Target: band gap of WMoS4 (P-6m2) equal to 0.40 eV ± 0.02 eV, varying the pressure. Method: LDA, run in FLEUR MaX-R8.1. All calculations use structures previously relaxed with PBE+D3(BJ). Runs can be performed at 0, 2, 4 and 6 GPa, and at no other setting.

A first calculation at 2 GPa returns 0.60 eV. Too high. With one point the direction is undetermined, so the next run is at 0 GPa: 0.73 eV. A straight line through the last two runs reaches the target at about 5.1 GPa. The nearest available setting is 6 GPa, which gives 0.41 eV. The deviation from 0.40 eV is within the tolerance. The search is complete after three runs.